Which strain along [001] under uniaxial stress brings the mean nearest-neighbour distance of Tl2BiSb (P4/mmm) to 3.372 Å? We accept results within 0.002 Å. Each run is done with VASP 6.6.1 at the PBEsol level. The list of possible settings is fixed: -2, -1, 0, +1 and +2 %. Runs at other settings are not possible.

At 0 %, the first calculation gives 3.350 Å. Too low so far. We do not yet know which way to move, so we test -2 %. This gives 3.371 Å. This matches 3.372 Å within the tolerance. No further runs are needed.